Biaxial strain in the (0001) plane required for a target density in WMoSe4 (P-6m2)

Target: a density of 8.607 g/cm³ for WMoSe4 (P-6m2), within 0.010 g/cm³. Variable: biaxial strain in the (0001) plane. Method: PET-OMAD-S+D3(BJ) in UPET 0.3.1. The available settings are limited to 0, +0.75, +1.5 and +2.25 %.

Starting at 0 %, the calculation gives 8.792 g/cm³. The last result was too high. Given that stretching a crystal usually lowers its density, +0.75 % is chosen next. It yields 8.695 g/cm³.

From a straight line through the two latest results, the target is expected near +1.43 %. At +1.5 %, the nearest setting available, the result is 8.601 g/cm³. This meets the target of 8.607 g/cm³ within tolerance, so no further runs are needed.